Among 17 crystals of the Cu3Au type, which one reaches an elastic constant C44 of 43.3 GPa within 3.0 GPa? The elastic constant C44 is calculated for a single candidate at a time, using SevenNet-0 in SevenNet. The following table summarises what earlier calculations tell us about the mean nearest-neighbour distance of each candidate.

| candidate | mean nearest-neighbour distance (Å) |
|---|---|
| Fe3Pd | 2.639 |
| Mg3In | 3.185 |
| Zr3Ga | 3.084 |
| Fe3Pt | 2.645 |
| ScPd3 | 2.839 |
| Li3In | 2.975 |
| TiCu3 | 2.614 |
| MnPt3 | 2.782 |
| MnCo3 | 2.459 |
| FeNi3 | 2.499 |
| MnPd3 | 2.782 |
| YAl3 | 3.015 |
| MnNi3 | 2.516 |
| Ag3W | 2.920 |
| NbZn3 | 2.791 |
| TiAg3 | 2.922 |
| GaFe3 | 2.587 |

Among crystals of the Cu3Au type, a larger mean nearest-neighbour distance has mostly gone together with a lower elastic constant C44 in earlier results. This helps us decide which candidate to try. Our first choice is MnPt3. Its elastic constant C44 is 51.4 GPa. That is too high, so next comes a crystal with a larger mean nearest-neighbour distance: ScPd3, whose mean nearest-neighbour distance is 2.839 Å. It gives 47.2 GPa. A straight line through the last two results puts the target at a mean nearest-neighbour distance of about 2.892 Å. Of the candidates left, Ag3W comes nearest (2.920 Å), and it gives 42.4 GPa. This is the crystal we were looking for, and the search ends here.